Here we search 12 crystals that contain arsenic for a minimum direct gap of 0.41 eV, allowing 0.10 eV either way. Every calculation is an r2SCAN0 run in VASP, made for one candidate before moving on. It should be borne in mind that the atomic positions and cell shapes come from a prior relaxation with PBEsol.

The mean atomic mass of each candidate is already known and is given in the table below.

| candidate | mean atomic mass (u) |
|---|---|
| FeAsCl (Pmn2_1) | 55.41 |
| In6SbAs2P3 (P-4m2) | 87.79 |
| GaAlAs2 (Pmn2_1) | 61.64 |
| CaLiGaAs2 (P3m1) | 53.32 |
| In3AsP2 (P3m1) | 80.22 |
| RbLaMg4As4 (P2/m) | 62.13 |
| Al2AsP (R3m) | 39.96 |
| K2ZnCdAs2 (P-6m2) | 67.64 |
| AlIn4BAs6 (P3m1) | 78.88 |
| B3SbAsP (P3m1) | 43.35 |
| AlInAsP (Pmm2) | 61.92 |
| AlInBiAs (Pmm2) | 106.43 |

In earlier results for crystals that contain arsenic, those with a higher mean atomic mass have mostly had a smaller minimum direct gap, so we choose candidates with this in mind.

The search opens with K2ZnCdAs2, which gives 1.34 eV.

Since the value is too high, we choose In6SbAs2P3, with a higher mean atomic mass of 87.79 u, and obtain 1.58 eV.

Against expectation, In6SbAs2P3 moves us away from the target, so the mean atomic mass alone cannot guide the choice. We go on. Since the value is too high, we choose AlInBiAs, with a higher mean atomic mass of 106.43 u, and obtain 0.39 eV.

This is the crystal that meets the target of 0.41 eV, and we stop after three runs.